For TaWN2 (Pmm2), the share of N replaced by C was sought at which the lattice parameter a equalled 2.8744 Å to within 0.0008 Å. The lattice parameter a was calculated with r2SCAN+rVV10 using the unnamed plane-wave code. Only the settings 0, 4.17, 8.33 and 16.67 % were accessible to the calculations.

Starting at 8.33 %, the calculation gave a value of 2.8674 Å. This was lower than the target. A single result did not show in which direction to move, so the calculation was repeated at 16.67 %, which gave 2.8599 Å.

Drawing a straight line through the two most recent results gave an estimate of about 0.5 %. At 0 %, the nearest setting available, the value was 2.8761 Å. With the target enclosed by the runs at 0 % and 8.33 %, the next calculation was carried out at 4.17 % and yielded 2.8740 Å. The value was within the tolerance, so the search concluded after four runs.

The runs were made in the order shown in the table below.

```
share replaced (%),a (Å)
8.33,2.8674
16.67,2.8599
0,2.8761
4.17,2.8740
```